For WSi2 (I4/mmm), we look for the share of Si replaced by Ge at which the longitudinal speed of sound comes to 5.581 km/s, allowing 0.070 km/s either way. We use PBEsol in the unnamed plane-wave code for each calculation. One practical point before we go on: calculations can be done only at 0, 25, 50, 75 and 100 %.

Our first run is at 0 %. It gives 7.093 km/s. Here is what we know so far: the first run used the end of the range, and its value is too high. The remaining settings all lie on one side of it. Trying 50 % next, we get 6.312 km/s. If we draw a straight line through the last two results, it hits the target at about 97 %. We run the nearest available setting, 100 %, and get 5.623 km/s. That is close enough to the target of 5.581 km/s, so the search stops here after three runs.